This section locates, by PBEsol calculations in the unnamed plane-wave code, the share of Ge replaced by Si for which the refractive index of Ge2SnN4 (Pm) equals 2.33 within 0.01. Calculations are available only at 25, 50, 75 and 100 %.

The calculation at 75 %, the starting point, gives 2.31. The value is too low. One run cannot indicate the direction, so we add a second run at 25 %, which gives 2.41.

The target falls between the values at 25 % and 75 %. A run at the intermediate setting 50 % gives 2.33. The target of 2.33 is thus met within the tolerance, and the search stops here.